Crystals of space group P2_1/c: selection by minimum direct gap

Using PBEsol in GPAW, the minimum direct gap is calculated for candidates from a set of 8 crystals of space group P2_1/c, one after another, until one reaches 1.7 eV within 0.1 eV.

Earlier calculations give the formation energy of each candidate, as listed in the following table.

| candidate | formation energy (eV/atom) |
|---|---|
| RhAs2 | -0.524 |
| CoAs2 | -0.387 |
| ZrO2 | -3.556 |
| IrAs2 | -0.486 |
| TaNO | -2.019 |
| BaSnS2 | -1.341 |
| AgP2 | -0.040 |
| KHSO4 | -1.639 |

For crystals of space group P2_1/c, earlier results show a general trend: where the formation energy is higher, the minimum direct gap is mostly smaller. This trend guides the choice.

For the first candidate, IrAs2, the calculated minimum direct gap is 1.0 eV. This is too low, so the next candidate should have a lower formation energy: RhAs2, with -0.524 eV/atom. It gives 0.5 eV. The result for RhAs2 moved away from the target, against the rule of thumb, so the formation energy is not the only factor that matters. The search continues. Because the last result is too low, the search moves to a crystal with a lower formation energy, namely BaSnS2 (-1.341 eV/atom). The result is 1.7 eV. This is close enough to the target of 1.7 eV, and the search among the crystals ends here.